# Locating a desired formation energy among crystals that contain aluminium

Among 12 crystals that contain aluminium, we searched for one with a formation energy of -2.926 eV/atom, within 0.100 eV/atom, calculating the formation energy with PW91 in VASP for one candidate at a time.

Values of the mean nearest-neighbour distance from earlier calculations were available for all candidates and are given below.

```
candidate   structure  mean nearest-neighbour distance (Å)
Nb3Al           Pm-3n                               2.6742
TaAlCo2        P4/mmm                               2.5813
AlInAsP          Pmm2                               2.4755
NbAlW3N5         P3m1                               2.1693
SrAl2B2S7         R32                               1.9995
Nb6AlIn          Pm-3                               2.6367
ScAlO3           R-3c                               1.9284
YAlGa2N4           Pm                               1.9597
AlGa3SbAs3       Pmm2                               2.5126
Al2AsP             Cm                               2.4084
Al2AsP            R3m                               2.4089
Al2SbP            R3m                               2.4675
```

Among crystals that contain aluminium, a larger mean nearest-neighbour distance had mostly gone with a higher formation energy in earlier results, and this was used to select the next candidate.

The first candidate was TaAlCo2, with a calculated formation energy of -0.364 eV/atom. This result was too high, so a crystal with a smaller mean nearest-neighbour distance was taken next: YAlGa2N4, with 1.9597 Å, gave -0.886 eV/atom. The value lay above the target, and the search moved to a smaller mean nearest-neighbour distance. The candidate ScAlO3, with a mean nearest-neighbour distance of 1.9284 Å, gave -3.281 eV/atom. The search terminated after three runs without identifying the wanted crystal. Its mean nearest-neighbour distance was constrained by the results and the guiding rule to lie between 1.9284 Å and 1.9597 Å, yet the untried candidates all lay outside this range. The result closest to it was -3.281 eV/atom, obtained for ScAlO3.